This section searches 12 crystals of space group P-4m2 that contain phosphorus for one with a maximum zone-centre phonon frequency without LO shift of 379 cm⁻¹. A deviation of 20 cm⁻¹ is allowed. Each candidate is calculated separately with PBEsol in Quantum ESPRESSO.

We begin with known values. The following table gives the mean nearest-neighbour distance of each candidate from earlier calculations.

| candidate | mean nearest-neighbour distance (Å) |
|---|---|
| GaInAsP | 2.467 |
| ZnPbP2 | 2.427 |
| In2SbP | 2.643 |
| Al4As3P | 2.427 |
| Ga3BP2N2 | 1.987 |
| InB3P4 | 2.052 |
| AlInSbP | 2.537 |
| In4SbAsP2 | 2.607 |
| Ga2SbP | 2.459 |
| Al2SbP | 2.470 |
| GaInP2 | 2.416 |
| InBP2 | 2.165 |

The choice of candidate follows earlier results. For crystals of space group P-4m2 that contain phosphorus, the maximum zone-centre phonon frequency without LO shift mostly falls as the mean nearest-neighbour distance rises. The search begins with Al4As3P. Its maximum zone-centre phonon frequency without LO shift is 427 cm⁻¹. The value lies above the target. A crystal with a larger mean nearest-neighbour distance is therefore next. This is Al2SbP, at 2.470 Å. The result is 385 cm⁻¹. The target of 379 cm⁻¹ is met within the tolerance. The search over crystals took two runs.